We look for a crystal with a volume per atom of 28.7 Å³, give or take 0.5 Å³, among 10 crystals of three elements. The calculations use MACE-MPA-0 in MACE and are done for one candidate at a time.

The following table gives the known mean atomic mass of each candidate.

| candidate | mean atomic mass (u) |
|---|---|
| La3In4Cl (I4/mcm) | 113.93 |
| GdGa3O6 (C2/m) | 46.24 |
| Sc3BiO6 (R3) | 43.98 |
| TaNb3N4 (Pm) | 64.46 |
| Na2NiO2 (Immm) | 27.33 |
| LaNi2Pd3 (Cmmm) | 95.93 |
| SrRuO3 (P4/mbm) | 47.34 |
| YSc3B8 (P6/mmm) | 25.85 |
| BaTiS3 (Amm2) | 56.28 |
| Cd2SiO4 (Pbam) | 45.27 |

Among crystals of three elements, a higher mean atomic mass mostly goes with a larger volume per atom, according to earlier results. This helps us choose the next candidate. We start with TaNb3N4. The calculation gives 12.8 Å³. The value falls short, which points to a crystal with a higher mean atomic mass. For La3In4Cl (mean atomic mass 113.93 u) the calculation yields 28.7 Å³. The result fits the target of 28.7 Å³, so this is the crystal we wanted. In all, the search took two runs.